Find the thickness of a film with (11-20) faces for which the minimum direct gap of ZnInAsSe (R3m) equals 2.21 eV, within 0.05 eV. The calculations use r2SCAN+SOC and run in the unnamed plane-wave code. The crystal structures were relaxed beforehand with HSE06. Only the following settings can be computed: 4.2, 8.3, 12.5 and 16.7 Å.

Start with 16.7 Å. The calculation returns 1.15 eV. The first run used a setting at one end of the range, and its value is too low. Only settings on one side remain. The next run uses 12.5 Å. It gives 1.34 eV. The direction was right. The step was too small. A run at 4.2 Å gives 2.24 eV. That is within the tolerance, and no further run is needed.